Out of 14 crystals that contain zirconium, we wanted the one whose minimum direct gap is 3.09 eV, give or take 0.10 eV. Each candidate was calculated in turn with PBEsol, using Quantum ESPRESSO 7.5. We already have the volume per atom of each candidate from previous calculations. They are:

<table>
<tr><th>candidate</th><th>structure</th><th>volume per atom (Å³)</th></tr>
<tr><td>ZrHf3O8</td><td>P-4m2</td><td>10.951</td></tr>
<tr><td>Ca2ZrTiO6</td><td>Pmm2</td><td>13.055</td></tr>
<tr><td>ZrSnO3</td><td>P4mm</td><td>14.226</td></tr>
<tr><td>SrZrTiPbO6</td><td>Pmm2</td><td>13.320</td></tr>
<tr><td>ZrGeO4</td><td>Pmma</td><td>12.434</td></tr>
<tr><td>ZrNF</td><td>half-Heusler</td><td>11.384</td></tr>
<tr><td>SrZrAl2O6</td><td>R32</td><td>10.192</td></tr>
<tr><td>ZrHfS4</td><td>I4_1/a</td><td>20.039</td></tr>
<tr><td>ZrHfPb2O6</td><td>I4/m</td><td>13.786</td></tr>
<tr><td>NaLaZr2O6</td><td>P4/mmm</td><td>13.743</td></tr>
<tr><td>BaCaZr2O6</td><td>Amm2</td><td>14.327</td></tr>
<tr><td>ZrTiS4</td><td>P2_1/m</td><td>18.270</td></tr>
<tr><td>ZrGaAu</td><td>half-Heusler</td><td>20.098</td></tr>
<tr><td>Ba3Zr2O7</td><td>I4/mmm</td><td>15.838</td></tr>
</table>

For crystals that contain zirconium, earlier results suggest a trend: the volume per atom and the minimum direct gap tend to move in opposite directions, so those with a larger volume per atom mostly have a smaller minimum direct gap. This guides which one to pick. Starting with ZrHf3O8, the calculated minimum direct gap is 4.37 eV. That is too high, so the next candidate should have a larger volume per atom: ZrSnO3, with a volume per atom of 14.226 Å³. It gives 2.04 eV. Drawing a straight line through the last two points, the target should lie near a volume per atom of 12.750 Å³. The closest remaining candidate is Ca2ZrTiO6 at 13.055 Å³, which gives 3.02 eV. This crystal is the answer, since its result is within the tolerance of the target.